Which of 11 single layers has an electron affinity of 4.385 eV, within 0.030 eV? We calculate the electron affinity for one candidate at a time, with PBEsol+D3 in PySCF 2.15.1. Before these calculations, the structures had been relaxed with a different method, PBE+D3(BJ).

We start from the band gap values of the candidates, which come from earlier calculations:

```
candidate  band gap (eV)
InSe                1.60
BiSb3Te6            0.75
BaSnF4              4.22
Sb2TeSe2            0.80
In2SeS              1.82
In3Se2S             1.62
Sb2S2IBr            1.74
CdCl2               3.90
Sb2Te2Se            0.64
BiSbI6              2.28
Bi3SbTe6            0.85
```

For single layers, earlier results suggest that the electron affinity is mostly smaller when the band gap is larger. We let this guide the search.

Candidate one is BiSbI6, and its electron affinity is 4.036 eV. This lies below the target. A crystal with a smaller band gap comes next, namely In2SeS (1.82 eV), and the result is 3.837 eV. The rule of thumb fails for In2SeS: its result moved away from the target. The band gap is not the whole story, so we go on. Since the value is too low, the next candidate has a smaller band gap: Bi3SbTe6 with 0.85 eV, giving 4.396 eV. This crystal meets the target within the tolerance, and the search ends after three runs.